Which of the films that contain oxygen has the wanted electron affinity

Which of 16 films that contain oxygen has an electron affinity of 2.955 eV, within 0.200 eV? The electron affinity is calculated with HSE06 in the unnamed code, one candidate at a time. The crystal structures were relaxed beforehand with PBEsol.

Earlier calculations give the band gap for each candidate. The values are listed below.

```
candidate           crystal structure                     film  band gap (eV)
LiGeBO4(100)                      I-4                    6.8 Å           4.30
GeO2(0001)                     P3_121                    5.7 Å           3.52
HfVO4(001)                       P2_1                    5.0 Å           2.05
Zr2Ge4SeO11(10-11)                  –  12 Å, Se at the surface           3.51
La5Bi5S2O18(001)                    –   10 Å, S at the surface           1.25
TaCrO4(100)                    Pmn2_1                    9.1 Å           2.79
Gd2O3(11-20)                    P-3m1                    7.4 Å           3.68
Sr2SO3(100)                         –   10 Å, S at the surface           3.25
TiSiN2O(010)                       Cc                   11.6 Å           3.06
Sr2ZrHfO6(100)                   I4/m                   11.5 Å           5.32
SiO2(100)                    P4_12_12                    5.0 Å           7.61
SrO2(100)                           –   10 Å, O at the surface           4.00
Ti2SeO3(001)                        –   9 Å, Se at the surface           2.71
Sr2Fe2Se2OF2(100)              I4/mmm                    4.0 Å           1.84
BaSrCu2O3(100)                      –  13 Å, Sr at the surface           3.17
Li2ScInO4(100)                  I-4m2                   10.6 Å           3.97
```

We rely on a trend seen in films that contain oxygen. There, the electron affinity is mostly smaller when the band gap is larger. The trend applies only to films that contain oxygen.

Sr2ZrHfO6(100) is calculated first and gives 1.632 eV. The value falls short. A smaller band gap should help, so Li2ScInO4(100) (3.97 eV) is next. It gives 2.100 eV. A straight line through the last two results puts the target at a band gap of about 1.50 eV. Of the remaining candidates, La5Bi5S2O18(001) comes nearest, at 1.25 eV. It gives 5.344 eV. Drawing a straight line through the last two points gives a band gap near 3.25 eV. Sr2SO3(100), at 3.25 eV, is the nearest remaining choice. It yields 2.704 eV. By a linear estimate, the target corresponds to a band gap of about 3.06 eV. Among those left, TiSiN2O(010) (3.06 eV) is closest. The calculation gives 2.883 eV. Its result lies within the tolerance of the target value, 2.955 eV. This crystal is the one sought.